At which biaxial strain in the (010) plane does the strain normal to the plane of VCu3Se2S2 (Cmm2) come to −0.962 %, within 0.200 %? I answered this with calculations using PBE in SIESTA. Only -2.4, -1.2, +1.2 and +2.4 % can be used as settings.

The first run, at +2.4 %, gives −1.730 %.

At this point the result was too low. It is known that a crystal that is stretched in a plane usually gets thinner across it, so the next run used +1.2 % and gave −0.854 %.

The value is within the tolerance, so the search was complete after two runs.

By interpolation between the runs, the value of exactly −0.962 % corresponds to roughly +1.35 %.